Calculations with MACE-MPA-0 in MACE 0.3.16 search 13 crystals that contain niobium for a formation energy of -0.49 eV/atom, within 0.10 eV/atom. One candidate is calculated at a time. For each candidate, the mean nearest-neighbour distance was calculated earlier. These values appear below.

<table>
<tr><th>candidate</th><th>mean nearest-neighbour distance (Å)</th></tr>
<tr><td>K2NbSbO6 (Pmm2)</td><td>2.154</td></tr>
<tr><td>Ta2NbSiC2 (I4mm)</td><td>2.257</td></tr>
<tr><td>YScNb2O8 (I-4)</td><td>1.968</td></tr>
<tr><td>Ba2HfNbO6 (Fm-3m)</td><td>2.258</td></tr>
<tr><td>Ta3NbRu4 (Pmmm)</td><td>2.732</td></tr>
<tr><td>Nb4MoC2N3 (P-6m2)</td><td>2.218</td></tr>
<tr><td>TaNbW2 (P4/mmm)</td><td>2.811</td></tr>
<tr><td>NbMn2 (P6_3/mmc)</td><td>2.508</td></tr>
<tr><td>TiNbCN (Pmm2)</td><td>2.209</td></tr>
<tr><td>Hf3NbO8 (C2/m)</td><td>2.077</td></tr>
<tr><td>BaNaZrNbO6 (F-43m)</td><td>2.215</td></tr>
<tr><td>TaNb7C8 (Fmm2)</td><td>2.277</td></tr>
<tr><td>TaNbSe5 (C2/m)</td><td>2.497</td></tr>
</table>

Earlier results for crystals that contain niobium show that those with a larger mean nearest-neighbour distance mostly have a higher formation energy. This trend guided the choice of candidates.

The first candidate is Ta3NbRu4. Its formation energy is -0.30 eV/atom.

The result is too high. The next crystal, NbMn2, has a smaller mean nearest-neighbour distance of 2.508 Å. It yields -0.22 eV/atom.

NbMn2 does not follow the rule of thumb. Its result lies further from the target. Other factors besides the mean nearest-neighbour distance play a part. The search continues. With the result above the target, the next choice is TaNbSe5, which has a smaller mean nearest-neighbour distance of 2.497 Å. Its result is -0.43 eV/atom.

The search ends with TaNbSe5. Its value of -0.43 eV/atom meets the target.